## Which share of Zr replaced by Nb gives Zr2SiGe (P2_1/m) the lattice parameter b we want?

I want the lattice parameter b of Zr2SiGe (P2_1/m) to come to 3.814 Å, within 0.001 Å, and I search for the share of Zr replaced by Nb that achieves this with SevenNet-0 calculations in SevenNet. Runs are available at 0, 6.25, 12.5 and 25 % and at no other setting.

Starting at 25 %, I obtain 3.787 Å. My first run already used a setting at one end of the range, and its value came out too low. That leaves only settings on one side, so I try 6.25 % next. It gives 3.803 Å. The last step went the right way but not far enough, so I go further, to 0 %. This gives 3.814 Å. The result lies within the tolerance, so I am done after three runs.